**Which strain along [0001] under uniaxial stress gives Li2SnN2 (P-3m1) the birefringence we want?**

For Li2SnN2 (P-3m1), which strain along [0001] under uniaxial stress gives a birefringence of -0.295, within 0.001? I find out by running PBEsol calculations in VASP. Keep in mind that the calculations cover just 0, +0.5, +1 and +1.5 %. Values in between were not computed.

My first run, at 0 %, gives -0.300.

Because the first setting was already the last one available in its direction, a value that is too low leaves me with one side to search. I pick +0.5 % and obtain -0.295.

Close enough: the search finishes here, after two runs in total.